# Which share of O replaced by N gives ZnSiO3 (Imm2) the wanted lattice parameter b?

Here I looked for the share of O replaced by N that gives ZnSiO3 (Imm2) a lattice parameter b of 11.09 Å, allowing a deviation of 0.01 Å. All runs used MACE-MPA-0 in MACE. One thing to be aware of is that the setting cannot be varied freely. Runs are possible at 0, 5.56, 8.33 and 16.67 % and at no other values.

Starting at 16.67 %, the value is 11.27 Å.

Starting at an extreme setting has a useful consequence here: the value was too high, so every remaining candidate lies on the same side. The next run used 5.56 % and returned 11.16 Å.

The direction was right and the step too small, so the next run goes further, to 0 %, with the result 11.09 Å.

Since this is within the tolerance, the search is finished, with three runs in total.

If it helps, this table lists each run from the first to the last.

```
share replaced (%)  b (Å)
16.67               11.27
5.56                11.16
0                   11.09
```